**Finding the share of Ir replaced by Rh that gives Ir (fcc) a target density of states near the Fermi level**

For Ir (fcc), we look for the share of Ir replaced by Rh that gives a density of states near the Fermi level of 1.36 states/eV per atom within 0.02 states/eV per atom, using PBEsol calculations in FLEUR. Runs are possible only at 0, 25, 50, 75 and 100 %, and the search therefore stays within this set.

The first run, at 75 %, gives 1.24 states/eV per atom. This is too low, and one run does not show which way to go, so we make a second run at 25 %. It gives 1.05 states/eV per atom. The last step goes the wrong way, so we move to 100 %, on the other side. It gives 1.35 states/eV per atom. The result meets the target of 1.36 states/eV per atom within the tolerance, so the search stops here.

We collect every run from the steps above in the following table, in the order of execution.

| share replaced (%) | DOS within 0.4 eV of the Fermi level (states/eV per atom) |
|---|---|
| 75 | 1.24 |
| 25 | 1.05 |
| 100 | 1.35 |